Finding the share of In replaced by B that gives InN (wurtzite) a set lattice parameter c

The task: find the share of In replaced by B that gives InN (wurtzite) a lattice parameter c of 4.52 Å, within 0.05 Å. We calculate with PET-MAD-S 1.6 in UPET. Only a fixed set of settings is available: 0, 33.3, 66.7, 83.3 and 100 %.

The search starts at 33.3 %, with a result of 4.98 Å. Too high. To find the direction we need a second point. At 66.7 % the result is 4.53 Å. This lies within the tolerance of the target, so the search ends.